Which of these 10 crystals of three elements has a mean nearest-neighbour distance of 1.91 Å, within 0.03 Å? The mean nearest-neighbour distance is calculated for one candidate at a time with r2SCAN in the unnamed plane-wave code. The table below gives the mean atomic mass of each candidate, which is known beforehand.

```
candidate          mean atomic mass (u)
Sc2GaN3 (P-3m1)                    33.6
TiSnO4 (I4_1md)                    38.4
CdSiN2 (R-3m)                      42.1
Nb2CuIr (Pmm2)                    110.4
In2Ni3Sn (P6/mmm)                  87.4
WPbO4 (I4_1/a)                     75.8
TiWGe (C2/m)                      101.4
In2NiCu (C2/m)                     88.0
AlGa2N3 (I-4m2)                    34.7
Hf3C2N (P-3m1)                     95.6
```

Among crystals of three elements, a higher mean atomic mass has mostly gone with a larger mean nearest-neighbour distance in earlier results. That guides the choice here.

First up is In2NiCu, with a mean nearest-neighbour distance of 2.60 Å. That is too high, so next is a crystal with a lower mean atomic mass. This is AlGa2N3, at 34.7 u, and it gives 1.92 Å. Found it after two runs. The search ends.